The task was to determine at which pressure WN (WC type) has a density of 16.499 g/cm³ to within 0.030 g/cm³. I answered it with PBEsol runs in GPAW. In this setup, runs are possible only at 0, 4, 8 and 16 GPa.

I started at 0 GPa and obtained 16.325 g/cm³. The last value was too low. Because pressure raises the density, I chose 8 GPa for the next run, and it gave 16.638 g/cm³. A straight line through the last two runs reaches the target at about 4.4 GPa. The nearest available setting is 4 GPa, which gave 16.484 g/cm³. The result lies within the tolerance of the target, so no further runs are needed.